## Matching a wanted ionisation energy within films with (100) faces

The ionisation energy of 9 films with (100) faces is to be calculated with PBEsol in Quantum ESPRESSO, one candidate at a time, until one meets 7.9 eV within 0.2 eV. The mean nearest-neighbour distance of each candidate is known from earlier calculations and is listed in the following table.

<table>
<tr><th>candidate</th><th>crystal structure</th><th>film</th><th>mean nearest-neighbour distance (Å)</th></tr>
<tr><td>SnO2(100)</td><td>rutile</td><td>4.8 Å</td><td>2.02</td></tr>
<tr><td>Sc2InN3(100)</td><td>C2/m</td><td>13.6 Å</td><td>2.22</td></tr>
<tr><td>BaLiGaP2(100)</td><td>I-4m2</td><td>4.0 Å</td><td>2.46</td></tr>
<tr><td>TiO2(100)</td><td>P4_2/mnm</td><td>4.6 Å</td><td>1.81</td></tr>
<tr><td>Cd2HgSe2S(100)</td><td>Imm2</td><td>8.5 Å</td><td>2.54</td></tr>
<tr><td>HfO2(100)</td><td>P4_2/nmc</td><td>8.9 Å</td><td>2.05</td></tr>
<tr><td>Ga2PN(100)</td><td>Pmn2_1</td><td>3.5 Å</td><td>1.95</td></tr>
<tr><td>ScBS3(100)</td><td>I-4m2</td><td>3.4 Å</td><td>2.01</td></tr>
<tr><td>YSc2InN4(100)</td><td>I-4m2</td><td>4.6 Å</td><td>2.17</td></tr>
</table>

Earlier results for films with (100) faces show that those with a larger mean nearest-neighbour distance mostly have a lower ionisation energy, and this guided the choice of candidates.

The search starts with ScBS3(100), for which the ionisation energy is 5.7 eV.

The value falls short of the target, so the next candidate has a smaller mean nearest-neighbour distance. This is TiO2(100), with 1.81 Å, and it gives 8.0 eV.

The search thus ends with this crystal as the one that was sought.